The thickness of a film with (110) faces is sought at which Cr (bcc) has a mean nearest-neighbour distance of 2.449 Å (tolerance 0.002 Å). Runs are done with MACE-MPA-0 in MACE. Runs can only be made at the following settings: 4, 10.1, 16.1 and 22.1 Å.

Run 1 at 10.1 Å: 2.434 Å.
The result lies below the target. A second run at 16.1 Å is made to find the direction and yields 2.449 Å.
That meets the target of 2.449 Å within the set tolerance, so no further runs are needed.